A crystal with a set effective hole mass, sought among crystals that contain aluminium

The task is to find, among 10 crystals that contain aluminium, a crystal whose effective hole mass is 0.21 mₑ, with a tolerance of 0.03 mₑ. Each candidate is calculated in turn using PBEsol in VASP. The table below lists the minimum direct gap of each candidate, taken from earlier calculations.

```
candidate    structure  minimum direct gap (eV)
LiHfAlPd         F-43m                      1.3
ScAlO3              R3                      4.5
Al4SbAsP2           Cm                      0.8
LuAlO3           P-3m1                      3.1
Al7BN8            P3m1                      4.0
Al2In3As5           Cm                      0.4
Al2Ga3As2P3        R3m                      1.2
AlIn2AsP2        I-4m2                      0.9
AlGaIn4P6         P3m1                      0.6
ScAl2GaSe6          R3                      0.9
```

Since earlier results for crystals that contain aluminium show the effective hole mass mostly to be larger when the minimum direct gap is larger, the candidates are chosen with this in mind.

The search begins with ScAl2GaSe6, for which the calculation gives 0.78 mₑ. Since the value exceeds the target, the next candidate should have a smaller minimum direct gap. This is Al2In3As5, at 0.4 eV, which yields 0.08 mₑ. Assuming a straight line through the last two results gives an estimated minimum direct gap of 0.5 eV. Of the candidates still open, AlGaIn4P6, with 0.6 eV, is closest. It gives 0.21 mₑ. This crystal is therefore the one we were looking for, and no further candidates need checking.